Sought is the biaxial strain in the (001) plane at which GaIn3Sb4 (Cm) has a density of 5.463 g/cm³, within 0.005 g/cm³. Calculations with PBE in VASP are used. Calculations can be carried out only at -1.5, -1, -0.5 and 0 %.

The first run, at -0.5 %, gives 5.396 g/cm³. It is known that stretching a crystal usually lowers its density. With the current value too low, -1.5 % was therefore chosen next, and 5.460 g/cm³ was obtained. With this, 5.463 g/cm³ is matched within the tolerance after two runs, and the search is closed.